Question: at which pressure does the lattice parameter a of NiPdRh4S8 (F-43m) come to 9.81 Å, within 0.01 Å? I answer it with PBE calculations in SIESTA. I can only run the calculation at 0, 1.5, 3 and 6 GPa.

I begin with 0 GPa and get 9.89 Å.

Current result: too high. Because pressure usually shortens the lattice parameters, the next setting is 3 GPa. It gives 9.81 Å.

That is within the tolerance, so I stop here.